# Finding the thickness of a film with (010) faces that gives Al4RuMo (Cmmm) a target density of states near the Fermi level

Using r2SCAN in VASP 6.6.1, we seek the thickness of a film with (010) faces for which the density of states near the Fermi level of Al4RuMo (Cmmm) comes to 0.26 states/eV per atom, allowing a tolerance of 0.02 states/eV per atom. The crystal structures used here had been relaxed beforehand with a different method, PBEsol. Runs were possible at 4.2, 8.5, 12.7 and 16.9 Å and at no other settings, which limits the question to these points.

The first run, at 12.7 Å, gives 0.59 states/eV per atom. This is too high, and a single run does not show which way to go, so a second run is made at 16.9 Å. It gives 0.60 states/eV per atom. Since the last change took the result further from the target, we try 8.5 Å on the other side and obtain 0.25 states/eV per atom. The value is therefore acceptable, and the search concludes after three runs in total.